The task is to pick from 10 crystals that contain boron one whose density is 3.19 g/cm³, to within 0.10 g/cm³. I run PBE calculations in the unnamed code for one candidate after another.

Known in advance is the mean atomic mass of each candidate, as follows.

| candidate | structure | mean atomic mass (u) |
|---|---|---|
| Sr3BBi | Pm-3m | 96.53 |
| Al3BN2 | R-3m | 19.96 |
| SrCuB5 | P3m1 | 29.32 |
| AlB2P3 | P6/mmm | 23.59 |
| Ba2B5 | P6/mmm | 46.96 |
| Zr2B | rutile | 64.42 |
| GaInBN3 | P1 | 39.56 |
| B3As | P6/mmm | 26.84 |
| ScB2Sb3 | Immm | 71.98 |
| B3As4 | P6_3/m | 47.45 |

In earlier results for crystals that contain boron, the density is mostly higher when the mean atomic mass is higher. This tells me which candidate to try.

First I calculate Zr2B: 5.67 g/cm³.

The result is above the target. Next I try Al3BN2, whose mean atomic mass is lower (19.96 u), and obtain 2.63 g/cm³.

A straight line through the last two results puts the target at a mean atomic mass of about 28.15 u. Of the crystals left, SrCuB5 comes nearest (29.32 u), and it gives 3.34 g/cm³.

A linear estimate from the last two results gives a mean atomic mass of about 27.34 u. The closest remaining candidate is B3As (26.84 u), which yields 4.38 g/cm³.

The result for B3As moved away from the target, against the rule of thumb. So the mean atomic mass is not all that counts, and I continue the search. To bring the value down I need a lower mean atomic mass, so I calculate AlB2P3 (23.59 u) and find 3.21 g/cm³.

This is the crystal I was looking for, found after five runs.